We want the share of Te replaced by Se at which Bi2Sb2Te3S3 (Cm) has a lattice parameter a of 7.229 Å. A deviation of up to 0.010 Å is acceptable. The calculations use rev-vdW-DF2 in Quantum ESPRESSO. Only the settings 0, 16.7, 66.7, 83.3 and 100 % are available for the calculations.

A first calculation at 16.7 % yields 7.186 Å. We are below the target. To find the direction, we make a second run at 83.3 %. It yields 7.039 Å.

The last step went the wrong way. We therefore try 0 %, on the other side. This gives 7.223 Å. The tolerance is met. The search took three runs.

The next table summarizes the runs described so far. They are listed in the order in which they were carried out.

```
share replaced (%)  a (Å)
16.7                7.186
83.3                7.039
0                   7.223
```